## Search for a target density among crystals that contain indium

Which of 11 crystals that contain indium has a density of 5.72 g/cm³, within 0.10 g/cm³? The density is calculated for one candidate at a time with MACE-MPA-0 in MACE.

For each candidate the mean atomic mass is known beforehand:

| candidate | mean atomic mass (u) |
|---|---|
| GaInN2 (Pmc2_1) | 53.1 |
| ScInPdPt (F-43m) | 115.3 |
| YSc2InN4 (I4/mmm) | 43.7 |
| CsInSO (Pmm2) | 73.9 |
| ScNb2InO8 (P2) | 39.5 |
| InCuTe2 (R3m) | 108.4 |
| Ga2InN3 (Cm) | 49.4 |
| Sr2VInO6 (P4/mmm) | 43.7 |
| Li2GaInO4 (P2/m) | 32.8 |
| Zr2AlIn2CdNi4 (Amm2) | 78.6 |
| InBAs2 (P-4m2) | 68.9 |

In earlier results for crystals that contain indium, those with a higher mean atomic mass mostly showed a higher density. Candidates are chosen with this in mind. Starting with Ga2InN3, the result is 6.30 g/cm³. The value is too high. ScNb2InO8 is calculated next, because its mean atomic mass of 39.5 u is lower. The result is 5.31 g/cm³. To raise the result, YSc2InN4, with a higher mean atomic mass of 43.7 u, is calculated next: 5.71 g/cm³. The search ends here, as this crystal fulfils the requirement.